Out of 10 crystals of space group P-4m2, one with a band gap of 1.1 eV is sought, within 0.1 eV. Each candidate is calculated in turn with HSE06@PBE in GPAW. The crystal structures were relaxed beforehand with PBEsol.

The mean atomic mass is already known for every candidate:

| candidate | mean atomic mass (u) |
|---|---|
| HfSnO4 | 60 |
| Cd3HgTe4 | 131 |
| YNbO4 | 41 |
| HfGeSn2O8 | 51 |
| AlIn3P4 | 62 |
| HfGeO4 | 53 |
| ZrSi3O8 | 25 |
| NbBiO4 | 61 |
| Hf3SiO8 | 58 |
| HfSiO4 | 45 |

For crystals of space group P-4m2, earlier results show that the band gap is mostly smaller where the mean atomic mass is higher. This helps in choosing which candidate to try.

ZrSi3O8 is calculated first. The result is 6.4 eV.

Too high. The search moves to a higher mean atomic mass and takes Cd3HgTe4 (131 u). Its result is 1.0 eV.

That matches the target of 1.1 eV, so this is the crystal sought. The search stops here.